# Crystals of space group P1: locating a crystal with a prescribed estimated Vickers hardness

From 11 crystals of space group P1, a crystal with an estimated Vickers hardness of 7.05 GPa, within 0.10 GPa, was sought. Each candidate was calculated individually with PET-OMat-S in UPET. For each candidate, the mean nearest-neighbour distance was already available from earlier calculations and is listed here.

```
candidate	mean nearest-neighbour distance (Å)
Ga6As3PN2	2.15
AlGa3In4As4P4	2.48
Al2GaInSb4	2.72
Al4Sb2AsP	2.49
Al2InB3Sb5As	2.34
Ga4In2As3P3	2.45
Al6GaBP8	2.25
GaIn5As2P4	2.52
AlGa5As4P2	2.42
AlGa5Sb2As4	2.52
Al3Ga2In3As2P6	2.43
```

For crystals of space group P1, previous results indicated that a larger mean nearest-neighbour distance was mostly accompanied by a lower estimated Vickers hardness. This trend was used to choose the next candidate.

The search began with GaIn5As2P4, which gave 4.71 GPa. As the last result was too low, the search moved to a smaller mean nearest-neighbour distance and took Al6GaBP8 (2.25 Å), giving 8.02 GPa. From the last two results, a straight line indicated a mean nearest-neighbour distance of about 2.33 Å. Of the crystals not yet calculated, Al2InB3Sb5As (2.34 Å) was closest and gave 5.41 GPa. The search ended without a match. From the results obtained and the rule that guided the search, the mean nearest-neighbour distance of the wanted crystal was expected to lie between 2.25 Å and 2.34 Å, but none of the untried candidates fell in that range. The closest result was that of Al6GaBP8, at 8.02 GPa.